Screening of crystals that contain gallium for minimum direct gap

The search seeks, among 13 crystals that contain gallium, one with a minimum direct gap of 0.85 eV to within 0.10 eV, calculating each candidate in turn with PBEsol in CP2K 2026.2. All structures are those obtained by prior relaxation with LDA.

Each candidate's mean atomic mass, known in advance, is given below.

```
candidate          mean atomic mass (u)
AlGa4As3P2 (R3m)                  59.26
Al3GaAsP3 (R3m)                   39.81
Sc2AlGaO6 (P-6m2)                 28.26
AlGaO3 (C2/m)                     28.94
InGaZnO4 (R3m)                    44.85
GaP (wurtzite)                    50.35
Al2Ga2As3P (R3m)                  56.14
Ga2AsP (P3m1)                     61.34
AlGa4P5 (R3m)                     46.07
Al2Ga3P5 (Cm)                     41.80
Al4GaInN6 (P3m1)                  31.38
Ga2Cu2Se3S (C2)                   66.94
Y6ScGaN8 (C2/m)                   47.51
```

The choice is guided by earlier results for crystals that contain gallium, in which the minimum direct gap is mostly smaller where the mean atomic mass is higher. For AlGaO3, the first candidate, the minimum direct gap comes out as 3.31 eV. The value is too high. Ga2AsP is calculated next, because its mean atomic mass of 61.34 u is higher. The result is 0.64 eV. The last two results, joined by a straight line, point to a mean atomic mass near 58.79 u. Among those left, AlGa4As3P2 at 59.26 u is closest, and it gives 0.92 eV. The search ends here, as this crystal fulfils the requirement.